At what thickness of a film with (0001) faces does NbSi2 (P6_222) attain a mean nearest-neighbour distance of 2.5611 Å, to within 0.0010 Å? Calculations with PET-MAD-S 1.6 in UPET are used to answer this. Calculations are available only at the following settings: 4.4, 6.6, 8.8 and 10.9 Å.

The initial setting is 8.8 Å. This gives 2.5586 Å.

As the result falls short of the target and its dependence on the setting is not yet known, a second point is taken at 10.9 Å, which gives 2.5613 Å. This is within the tolerance around the target, and no further runs are needed. The search required two runs in total.